The goal is a crystal with a longitudinal speed of sound of 7.838 km/s, within 0.200 km/s, from a pool of 12 crystals that contain boron. Calculations with r2SCAN, run in GPAW 26.7.0, check the candidates one by one.

From earlier calculations, the mean nearest-neighbour distance of each candidate is already known:

| candidate | structure | mean nearest-neighbour distance (Å) |
|---|---|---|
| AlB3As4 | Amm2 | 2.13 |
| BN | zinc blende | 1.56 |
| BP | zinc blende | 1.97 |
| AlB3Sb4 | Amm2 | 2.33 |
| HfTaB2 | P4/mmm | 2.35 |
| YB6 | Pm-3m | 1.82 |
| VB2 | P6/mmm | 1.92 |
| Ga2BP3 | P3m1 | 2.17 |
| TaB | rock salt | 2.29 |
| GaBP2 | P-4m2 | 2.12 |
| Ga5BAs6 | P3m1 | 2.36 |
| B2AsP | P-4m2 | 2.00 |

A pattern from earlier results for crystals that contain boron helps here: those whose mean nearest-neighbour distance is larger mostly have a longitudinal speed of sound that is lower.

We begin with AlB3As4. Its longitudinal speed of sound comes out as 7.024 km/s.

The result lies below the target. We move to a crystal with a smaller mean nearest-neighbour distance, GaBP2 (2.12 Å), and get 7.934 km/s.

This crystal meets the target, and the search stops here.